Using PBE in GPAW, we search 9 crystals that contain selenium for one with a band gap of 0.45 eV, allowing a deviation of 0.04 eV. Candidates are calculated one at a time. Note the two steps: the structures were relaxed with PBEsol, and the properties were calculated afterwards with a different method. Here are the candidates with their mean atomic mass, which is known in advance.

| candidate | structure | mean atomic mass (u) |
|---|---|---|
| AuSbSe2 | P3m1 | 119.17 |
| Zn4Te2SeS | Cm | 78.47 |
| Mg3SeS2 | P3m1 | 36.00 |
| Mg6Te4SeS | C2/m | 63.94 |
| Be3Cd4Te6Se | Cm | 94.37 |
| ZrSe2 | P4_2/nmc | 83.06 |
| Ge6Te2Se3S | Pm | 80.00 |
| Ti2SeN2 | Cmc2_1 | 40.54 |
| Bi4Te3Se3 | C2 | 145.56 |

Earlier results for crystals that contain selenium show that those with a higher mean atomic mass mostly have a smaller band gap. We use this to guide the choice of the next candidate.

The first candidate is Ti2SeN2, with a band gap of 0.89 eV. That is too high. Moving to a higher mean atomic mass, we take Zn4Te2SeS, whose mean atomic mass is 78.47 u. Its result is 0.47 eV. With a result this close to 0.45 eV, this crystal is the answer, found after two runs.